We next determine the biaxial strain in the (001) plane that gives TaNbSb2O10 (Pm) a band gap of 0.21 eV, within 0.04 eV, through a series of vdW-DF-C09 calculations in SIESTA. Structural relaxation was carried out separately, with PBEsol, ahead of these calculations. Runs are available at -2.4, -1.2, 0, +1.2 and +2.4 % and at no other settings.

At -1.2 %, the starting point, the result is 0.87 eV. This is too high. We needed a second point to see which direction helps and chose 0 %, which gives 0.62 eV. Following a straight line through the two most recent runs, we expect the target around +2.0 %. At +2.4 %, the nearest available setting, we obtain 0.20 eV. At +2.4 % we obtain 0.20 eV, close enough to 0.21 eV, and the search ends after three runs.